Sought: a crystal among 10 point defects in crystals that contain tellurium with a change in volume per atom of -1.34 %, to within 0.10 %. Calculations use PBE+D3(BJ) in GPAW, one candidate after another.

From earlier calculations, the distance to the site's neighbours of every candidate is already known.

<table>
<tr><th>candidate</th><th>crystal structure</th><th>defect</th><th>mean distance to neighbours (Å)</th></tr>
<tr><td>Sn4Te3S5</td><td>Cm</td><td>12.5% Al</td><td>2.5431</td></tr>
<tr><td>WTeS</td><td>P3m1</td><td>P-doped, cell of 36 atoms</td><td>2.4351</td></tr>
<tr><td>TaNbTe2Se2</td><td>P-6m2</td><td>25% In</td><td>2.7621</td></tr>
<tr><td>Bi3Te2Se</td><td>P3m1</td><td>25% S</td><td>2.8207</td></tr>
<tr><td>GaSbTeSe2</td><td>R3m</td><td>Bi-doped, cell of 35 atoms</td><td>3.0011</td></tr>
<tr><td>Ga2TeSe</td><td>P-6m2</td><td>12.5% As</td><td>2.4713</td></tr>
<tr><td>GaIn3TeSe3</td><td>P3m1</td><td>16.7% Si</td><td>2.5010</td></tr>
<tr><td>Mo2TeS3</td><td>Cm</td><td>Se-doped, cell of 24 atoms</td><td>2.5320</td></tr>
<tr><td>Hf3Te2Se4</td><td>P-3m1</td><td>Br-doped, cell of 36 atoms</td><td>2.7588</td></tr>
<tr><td>Mo2TeSe3</td><td>P3m1</td><td>16.7% Cl</td><td>2.5707</td></tr>
</table>

Among point defects in crystals that contain tellurium, a larger distance to the site's neighbours mostly goes with a larger change in volume per atom, according to earlier results. The choice of candidate follows this. Calculated first, TaNbTe2Se2 with 25% In gives a change in volume per atom of 2.59 %. That is too high, so a crystal with a smaller distance to the site's neighbours comes next: P-doped WTeS, with 2.4351 Å. It gives -1.83 %. The last two results, joined by a straight line, suggest a distance to the site's neighbours of about 2.4714 Å. Among the remaining crystals, Ga2TeSe with 12.5% As at 2.4713 Å is closest. It gives -1.65 %. A straight line through the last two results puts the target at a distance to the site's neighbours of about 2.5336 Å. Of those left, Se-doped Mo2TeS3 comes nearest (2.5320 Å), and it gives -1.36 %. This crystal is the one that was looked for, so the search ends here.